### Finding the pressure that gives Ga5Sb2As2P (R3m) the wanted volume per atom

The aim was to find the pressure at which Ga5Sb2As2P (R3m) has a volume per atom of 24.60 Å³, to within 0.10 Å³, using PBE calculations in CP2K. Calculations are available only at 0, 3, 4.5 and 6 GPa, so the answer is limited to these settings.

The search began at 4.5 GPa, where the value is 24.11 Å³. The value so far is too low, and since pressure lowers the volume per atom, the next run moved to 0 GPa, which gave 25.86 Å³.

A straight line through the last two runs reaches the target at about 3.2 GPa. The nearest available setting is 3 GPa, which gives 24.62 Å³. The result falls within the tolerance, so no further runs are needed. In total the search took three runs.